Objective: the biaxial strain in the (0001) plane at which Cd4Te2SeS (P3m1) has an in-plane stress of -0.55 GPa, to within 0.10 GPa. Method: r2SCAN as implemented in GPAW. Calculations are available only at the following settings: -1.5, -0.75, +0.75 and +1.5 %.

At +0.75 %, the initial calculation yields 0.57 GPa. The current value is too high. Since more stretching needs more tensile stress, the next run uses -0.75 % and gives -0.59 GPa. As this is within tolerance of the target value, no further runs are needed. The interpolated setting for exactly -0.55 GPa is about -0.698 %.